# Screening of crystals of space group I-4m2 for a target volume per atom

Among 15 crystals of space group I-4m2, the aim was to find one with a volume per atom of 33.3 Å³ within 0.9 Å³. The volume per atom was calculated for one candidate at a time with PBE in VASP.

The mean atomic mass was already known for every candidate and is listed below.

```
candidate  mean atomic mass (u)
ZnCd2S3                      64
TaH                          91
AlGa2As3                     65
Ga3As2P                      65
Mg2Cd3Te5                   102
Sn2H3Br                      53
Ga3In2As5                    81
ZnCd2Se3                     88
ZnCd2Te3                    112
SnCl                         77
Na4IN                        39
SiC                          20
Al2BN3                       18
Zn2SnO3                      50
Cd3Se2S                      88
```

Earlier results for crystals of space group I-4m2 had shown a tendency for those with a higher mean atomic mass to have a larger volume per atom as well, and the search made use of this.

1. For SnCl, the first crystal calculated, the result was 28.3 Å³.
2. The value was below the target. A crystal with a higher mean atomic mass, TaH at 91 u, was calculated next and yielded 10.4 Å³.
3. With TaH, the value departed from the target, contrary to the guide. Since the mean atomic mass was evidently not the only influence, more candidates were tried. As the last result was too low, the search moved to a higher mean atomic mass and took ZnCd2Te3 (112 u), giving 33.9 Å³.

This crystal was therefore the one sought, and the search ended.